## Finding the biaxial strain in the (0001) plane that gives La2SO2 (P-3m1) a chosen density

PBEsol calculations in Quantum ESPRESSO are used to find the biaxial strain in the (0001) plane at which the density of La2SO2 (P-3m1) equals 5.85 g/cm³ to within 0.01 g/cm³. Runs are available at 0, +0.8, +1.6 and +2.4 % and at no other settings.

Starting at 0 %, we get a result of 5.90 g/cm³. The value obtained so far is too high. Since stretching a crystal usually lowers its density, the next run uses +1.6 %, which gives 5.79 g/cm³.

Fitting a straight line through the last two runs, we expect the target near +0.73 %. The closest setting available is +0.8 %, and there the result is 5.85 g/cm³. With this result inside the tolerance, we stop after three runs.